The question is simple to state: what biaxial strain in the (0001) plane gives GaInSe2 (P-3m1) a minimum direct gap of 0.6 eV, to within 0.1 eV? Calculations with PBE+D3(BJ) in GPAW 26.7.0 provide the answer. I can only run the calculation at the following settings: -2.4, -1.2, 0 and +1.2 %.

The first run, at -2.4 %, gives 0.9 eV. My first run used a setting at the end of the range, and its value came out too high. Only settings on one side remain, so I try -1.2 % next, which gives 0.7 eV. The result is close enough to the target, so I end the search after two runs.